Using PBE0@PBE in GPAW 26.7.0, we calculate the ionisation energy of 9 films that contain tin one after another until one reaches 9.31 eV within 0.10 eV. A relaxation with r2SCAN provides the crystal structures used here.

We collect the band gap of the candidates, taken from earlier calculations, in the following table.

| candidate | crystal structure | film | band gap (eV) |
|---|---|---|---|
| Rb2SnBr6(111) | Fm-3m | 12.3 Å | 3.328 |
| SnC(110) | zinc blende | 8.9 Å, H-capped | 3.167 |
| Si2Ge3Sn(010) | Imm2 | 18.2 Å, H-capped | 1.755 |
| Rb2SnCl6(111) | Fm-3m | 17.5 Å | 4.765 |
| Cs2SnBr6(111) | Fm-3m | 6.2 Å | 3.693 |
| SnSiO4(010) | Cmmm | 9.7 Å | 3.929 |
| HfSnO4(110) | I4_1md | 7.3 Å | 4.765 |
| Si2Sn(100) | I-4m2 | 6.1 Å, H-capped | 2.317 |
| HfSnS4(110) | Imma | 5.1 Å | 2.954 |

For films that contain tin, earlier results link a larger band gap to a higher ionisation energy in most cases, which directs the search.

We start with SnC(110), whose ionisation energy comes out at 5.30 eV.

Since the result is too low, the next candidate has a larger band gap. For HfSnO4(110) (4.765 eV), we obtain 9.34 eV.

With this result, the search finds the crystal that matches the target of 9.31 eV.